**Picking out one of the crystals of space group Pm-3m that contain sulfur by its density**

The question is which of 11 crystals of space group Pm-3m that contain sulfur has a density of 6.55 g/cm³, within 0.20 g/cm³. The density is calculated for one candidate at a time with PBE in VASP.

The mean atomic mass is already known for every candidate and is listed below.

| candidate | mean atomic mass (u) |
|---|---|
| Ca4SO3 | 30.0 |
| K8SeS3 | 40.7 |
| Zr4Se3S | 79.2 |
| Na3SI | 45.6 |
| Sn4Se3S | 93.0 |
| Li8S3O | 14.0 |
| Cd4SeS3 | 78.1 |
| Sr4SO3 | 53.8 |
| BaCd3S4 | 75.4 |
| Ag3SI | 96.5 |
| Mg4SO3 | 22.2 |

Since earlier results for crystals of space group Pm-3m that contain sulfur show that a higher mean atomic mass mostly comes with a higher density, that relation is used to decide which candidate to try. The first candidate is K8SeS3, and its density comes out at 1.89 g/cm³. That is too low, so the next candidate should have a mean atomic mass that is higher: Sn4Se3S, with 93.0 u. It gives 5.68 g/cm³. The value falls short, so the next choice is Ag3SI, whose mean atomic mass of 96.5 u is higher. Its result is 6.45 g/cm³. That matches the target of 6.55 g/cm³, and the search ends after three runs.